Calculations with PBEsol in VASP were used to find the biaxial strain in the (001) plane that brings the density of PdPtSe2S2 (P2_1/c) to 6.794 g/cm³ within 0.020 g/cm³. Within this data set, the setting takes the values -0.8, 0, +0.8 and +1.6 % only.

The first run, at 0 %, gives 6.930 g/cm³.

Because stretching a crystal usually lowers its density and the present value is too high, setting +0.8 % was taken next. It gave 6.835 g/cm³.

Moving on in the same direction to +1.6 % gives 6.741 g/cm³.

The search ends without a setting within the tolerance. The target of 6.794 g/cm³ falls between the results at +0.8 % and +1.6 %, which are neighbours. Of these, +0.8 % comes closest with 6.835 g/cm³. A linear estimate puts the target at about +1.15 %.